Question: which of 10 crystals of space group I4_1/a that contain oxygen has a static permittivity of 115, within 2? The static permittivity is calculated for one candidate at a time with PBE in VASP 6.6.1. Earlier calculations give the following band gap for the candidates.

| candidate | band gap (eV) |
|---|---|
| KIO4 | 2.343 |
| YVO4 | 2.686 |
| CaSeO4 | 3.252 |
| BaMoO4 | 4.007 |
| RbIO4 | 2.461 |
| HfTiO4 | 3.177 |
| ScTaO4 | 3.751 |
| NaIO4 | 1.874 |
| CaMoO4 | 3.376 |
| ZrHfO4 | 4.280 |

Earlier results for crystals of space group I4_1/a that contain oxygen show that a larger band gap mostly goes with a higher static permittivity. This guides the choice of the next candidate. For YVO4, calculated first, the result is 18. Since the value is below the target, ZrHfO4 follows, with its larger band gap of 4.280 eV. It gives 114. This crystal meets the target within tolerance, found after two runs. End of search.